The aim is to find the share of Se replaced by Te that brings the density of Sn4Se3S5 (R3m) to 4.897 g/cm³, with a tolerance of 0.020 g/cm³. Runs were done with MACE-MPA-0 in MACE. It should be kept in mind that calculations are possible at 0, 33.3, 66.7 and 100 % and at no other settings.

The initial run was done at 33.3 % and yields 4.848 g/cm³. As the result is too low and the direction is not yet clear from one point, 0 % was tried as well. This gives 4.748 g/cm³. The change was in the wrong direction, so the next run was made on the other side, at 66.7 %. This gives 4.948 g/cm³. Between the adjacent settings 33.3 % and 66.7 %, the result passes through the target of 4.897 g/cm³, but both values miss it by more than the tolerance. The best available setting is therefore 33.3 %, with 4.848 g/cm³. A linear estimate puts the crossing at about 50 %.